**Finding the biaxial strain in the (10-10) plane that gives Sc3AlInN5 (R3m) the wanted strain normal to the plane**

Let's find which biaxial strain in the (10-10) plane brings the strain normal to the plane of Sc3AlInN5 (R3m) to −0.9 %, within 0.1 %. The calculations use r2SCAN in VASP. We can only run the calculation at a fixed set of settings, namely -1.5, -0.75, +0.75 and +1.5 %.

Starting at +0.75 %, the result is −0.4 %.

The value so far is too high. We know that a crystal that is stretched in a plane usually gets thinner across it, so the next setting should lie on the side that corrects this. That points to +1.5 %, which gives −0.9 %.

So the result falls within the tolerance, and the search is finished after two runs.